Search log for Al3InAs4 (P2/m): which pressure gives a volume per atom of 20.2 Å³, with a tolerance of 0.1 Å³? Each point is a rev-vdW-DF2 calculation in CP2K. We can run at 0, 2.5, 5 and 7.5 GPa, with nothing in between.

The search starts at 5 GPa, which gives 19.1 Å³.

Result too low at this point. It is known that pressure lowers the volume per atom. Following that, 2.5 GPa was tried and gave 19.6 Å³.

The target should fall at about -0.5 GPa, going by a straight line through the last two runs. 0 GPa is the nearest available choice and gives 20.3 Å³.

That is within tolerance, so the search stops here.